For B2SbAs (P-4m2), the lattice parameter c depends on share of Sb replaced by Bi. The aim is a value of 5.0694 Å, within 0.0070 Å. The calculations are done with PBE in VASP. The settings at which a calculation may be performed are restricted to 0, 25, 50, 75 and 100 %.

Start at 25 %. The result is 5.1024 Å. This is too high. One run does not show which way to go. So the second run is at 75 %. It gives 5.1712 Å. A linear estimate puts the target near 1 %. The nearest setting available is 0 %. There the result is 5.0700 Å. This is within the tolerance. The search ends here.